We want to find, among 12 crystals of space group P4/mmm that contain tellurium, a crystal with a density of states near the Fermi level of 0.33 states/eV per atom, allowing 0.01 states/eV per atom either way. The density of states near the Fermi level is calculated one candidate after another with r2SCAN in VASP.

The table below gives the mean atomic mass of each candidate, which is known in advance.

```
candidate  mean atomic mass (u)
InPbTe2                     144
Li2InPTe                     57
CdSnTe2                     122
RbCu4Te3                     90
InSnTe2                     122
PtPbTeSe                    152
Ga2TeS                       75
Li2AlPTe                     40
AlSnTe2                     100
MgCdTe2                      98
Cd3SnTe4                    121
Li2GaPTe                     48
```

To guide the choice, we use what earlier results for crystals of space group P4/mmm that contain tellurium show, namely that a higher mean atomic mass usually comes with a higher density of states near the Fermi level. For AlSnTe2, our first candidate, the result is 0.39 states/eV per atom. The value lies above the target, so the next candidate should have a lower mean atomic mass. We take Ga2TeS, with 75 u, and obtain 0.33 states/eV per atom. We have therefore found the crystal we were looking for, after two runs in total.